Setting the mean nearest-neighbour distance of HfSn3O6 (P4/mmm) through the choice of pressure

At which pressure does the mean nearest-neighbour distance of HfSn3O6 (P4/mmm) reach 2.197 Å, within 0.001 Å? revTPSS calculations in VASP answer this. Only 0, 2, 4 and 6 GPa are available as settings for the runs.

At 0 GPa, the first result is 2.204 Å.
The current result is too high. Because pressure usually brings the atoms closer together, the step goes to 2 GPa. It gives 2.196 Å.
That meets the target 2.197 Å within the tolerance. Search complete after two runs.
Between the runs, interpolation gives about 1.75 GPa for a value of exactly 2.197 Å.